Calculations with LDA in Quantum ESPRESSO were used to find, among 11 crystals that contain chromium, one whose Fermi velocity is 3.8 ×10⁵ m/s, within 0.1 ×10⁵ m/s. One candidate was calculated at a time. The crystal structures had been relaxed with PBEsol before these calculations were made.

Known values of the mean atomic mass for all candidates are listed below.

| candidate | structure | mean atomic mass (u) |
|---|---|---|
| Cr2SbTe | P-6m2 | 88 |
| Cr2C | CdI2 type | 39 |
| TaCrH | Amm2 | 78 |
| TiCrC2 | R-3m | 31 |
| CrSb | NiAs type | 87 |
| Mn2CrSi | Heusler | 47 |
| NbCrN2 | P4/mmm | 43 |
| CrN | rock salt | 33 |
| CrB2 | P6/mmm | 25 |
| CrC | rock salt | 32 |
| CrAs | NiAs type | 63 |

Among crystals that contain chromium, earlier results indicate that the Fermi velocity is mostly higher where the mean atomic mass is higher. This served as a guide in the search. The search was started with Mn2CrSi, which gave 2.3 ×10⁵ m/s. Too low, so the search moved to a higher mean atomic mass, choosing CrSb at 87 u. It gave 4.1 ×10⁵ m/s. By a linear estimate through the last two results, the target lies at a mean atomic mass of about 80 u. Among the remaining candidates, TaCrH is closest, at 78 u, and gave 3.8 ×10⁵ m/s. The target of 3.8 ×10⁵ m/s is met within the tolerance, so this crystal is the one that was sought.